## Which strain along [001] under uniaxial stress gives NbWTeS3 (Pmm2) the wanted density

At which strain along [001] under uniaxial stress does the density of NbWTeS3 (Pmm2) come to 6.981 g/cm³, within 0.004 g/cm³? This was answered with PBE+D3(BJ) calculations in GPAW. Runs were possible only at 0, +0.8, +1.6 and +2.4 %.

At 0 %, the first run gave 7.066 g/cm³. It is known that stretching a crystal usually lowers its density. Because the current value was too high, +0.8 % was chosen next. It gave 7.041 g/cm³. A linear estimate from the last two runs put the target near +2.72 %. The run at +2.4 %, the closest setting available, gave 6.979 g/cm³. The result fell inside the tolerance, so no further runs were made. The search took three runs.